The aim of this part is to find the strain along [100] under uniaxial stress at which the volume per atom of BaI2 (Pnma) reaches 43.89 Å³, to within 0.02 Å³, using PBE calculations in SIESTA. Only the settings 0, +0.75, +1.5 and +2.25 % were available for the runs.

At +0.75 %, the first calculation gives 43.76 Å³.

Physics gives a clear hint here: stretching a crystal usually gives it more volume. With the value too low, the next setting to try was +1.5 %, and it produced 43.86 Å³.

The last step went in the right direction but not far enough, so the next run was made further on at +2.25 %, which gives 43.95 Å³.

Neither +1.5 % nor +2.25 % meets the tolerance, although the target of 43.89 Å³ lies between their results and the two settings are neighbours. The closest result is 43.86 Å³, from +1.5 %. Drawing a straight line between both results gives about +1.75 % for the target.